Finding the biaxial strain in the (001) plane at which Zr3HfO8 (Amm2) reaches a target minimum direct gap

The question: at which biaxial strain in the (001) plane does the minimum direct gap of Zr3HfO8 (Amm2) reach 4.146 eV, within 0.020 eV? We answer it with LDA calculations in GPAW. Geometry: relaxed with PBE before the calculations shown here. The setting is limited to a fixed set. It can take -0.75, 0, +0.75 and +1.5 %, and nothing in between.

We start at +1.5 %. The result is 3.845 eV.

As the first run was made at an end of the range and fell short, there is just one direction left to explore. Trying +0.75 % gives 4.002 eV.

A straight line through the last two runs reaches the target at about +0.06 %. The nearest available setting is 0 %. It gives 4.108 eV.

The direction is right, so we keep going. At -0.75 %, the result is 4.158 eV.

That is close enough to 4.146 eV. We stop here.

Between the runs, an interpolation puts exactly 4.146 eV at about -0.570 %.